We want to find the biaxial strain in the (0001) plane at which Ti5C2N3 (R-3m) has a density of 5.180 g/cm³, give or take 0.020 g/cm³. The runs use PBEsol in Quantum ESPRESSO 7.5. You can choose from -2, -1, 0, +1 and +2 %. Other settings cannot be run.

To begin, we calculate at 0 %. The result is 5.320 g/cm³. The result so far is too high. Since stretching a crystal usually lowers its density, the next run moves to +2 %, which gives 5.170 g/cm³. The result falls within the tolerance, which completes the search.